The biaxial strain in the (010) plane required for a set density in SiCO4 (P2_1)

Exercise: at which biaxial strain in the (010) plane does the density of SiCO4 (P2_1) reach 2.65 g/cm³, within 0.01 g/cm³? We answer this with r2SCAN calculations in GPAW. Consider only 0, +0.8, +1.6 and +2.4 %, since runs at any other setting are not possible here.

The first run, at 0 %, gives 2.72 g/cm³. With the value too high, the next setting is chosen on the side indicated by the fact that stretching a crystal usually lowers its density. This is +1.6 %, and the result is 2.65 g/cm³. The result is within the tolerance of the target value, so no further run is needed. The search took two runs.